Finding the biaxial strain in the (11-20) plane at which BN (wurtzite) reaches a given volume per atom

At what biaxial strain in the (11-20) plane does the volume per atom of BN (wurtzite) reach 5.739 Å³, to within 0.020 Å³? We answer this with calculations using GFN1-xTB in tblite. We are restricted to the settings -1.6, -0.8, 0, +0.8 and +1.6 %, and no other runs can be performed.

Our first run is made at +1.6 %, and it gives 6.073 Å³.

At this stage the value is too high. It is known that stretching a crystal usually gives it more volume, and so the setting +0.8 % should bring the value closer to the target. The run gives 5.989 Å³.

If the last two results are joined by a straight line, the target falls at about -1.58 %. We calculate at -1.6 %, the available setting nearest to it, and get 5.747 Å³.

Since this is close enough to the target of 5.739 Å³, no further runs are needed.